We want the density of MgTe (P6_3/mmc) to be 4.350 g/cm³, within 0.030 g/cm³. The question is which pressure gives this. Calculations with LDA in GPAW answer it. Calculations are available only at 0, 2, 4, 6 and 8 GPa.

Start with 8 GPa. The calculation returns 4.811 g/cm³. The value so far is too high. We know that pressure raises the density. So the next setting is 4 GPa, on the side this points to. It gives 4.524 g/cm³. By a linear estimate, the target is reached at about 1.6 GPa. We take 2 GPa, the nearest setting. The run gives 4.359 g/cm³. This value is close enough to the target of 4.350 g/cm³. The search stops here.